To find which of 17 crystals of space group R-3m has a mean nearest-neighbour distance of 2.450 Å within 0.040 Å, we run r2SCAN calculations in VASP 6.6.1, one candidate at a time.

The candidates and their known mean atomic mass are as follows.

\begin{tabular}{lr}
\hline
candidate & mean atomic mass (u) \\
\hline
TaW3 & 183 \\
Zr5C2N3 & 52 \\
Co2Ni2Pd & 68 \\
Sn4TeS3 & 87 \\
Ge5Te3Se2 & 90 \\
CoIr & 126 \\
K3Ag3As2 & 74 \\
Hf2Ti3CN4 & 57 \\
V2Ir3Ru3 & 123 \\
ZrNbC2 & 52 \\
Al2FeCo4W & 66 \\
MnB2 & 26 \\
CdSi2 & 56 \\
ScTlSe2 & 102 \\
Nb5CN4 & 53 \\
CuRhO2 & 50 \\
AgHF2 & 37 \\
\hline
\end{tabular}

Earlier work on crystals of space group R-3m suggests a helpful rule for them: where the mean atomic mass is higher, the mean nearest-neighbour distance is mostly larger as well. This guides the choice.

The search opens with MnB2, and its mean nearest-neighbour distance is 1.854 Å. The value falls short, so we move to Sn4TeS3, with a higher mean atomic mass of 87 u, and obtain 2.948 Å. The last two results, joined by a straight line, suggest a mean atomic mass of about 59 u. The closest remaining match is Hf2Ti3CN4, with 57 u, giving 2.180 Å. A linear estimate from the last two results points to a mean atomic mass near 68 u. The nearest remaining candidate is Co2Ni2Pd, at 68 u, which yields 2.476 Å. It therefore matches the target of 2.450 Å, and the search is complete.